Finding the strain along [100] under uniaxial stress that gives HfTiSe4 (Cmmm) a set volume per atom

At which strain along [100] under uniaxial stress does the volume per atom of HfTiSe4 (Cmmm) come to 24.71 Å³, within 0.04 Å³? We find out with PET-MAD-S 1.6 in UPET. The runs exist for 0, +1.5, +3 and +4.5 %, and for no other settings.

The first run, at 0 %, gives 24.21 Å³. Our current result is too low. Because stretching a crystal usually gives it more volume, we choose +3 % next. That run gives 24.74 Å³.

That is close enough to 24.71 Å³, and we stop here after two runs. To hit 24.71 Å³ exactly, the setting would be about +2.83 %, by interpolation between the runs.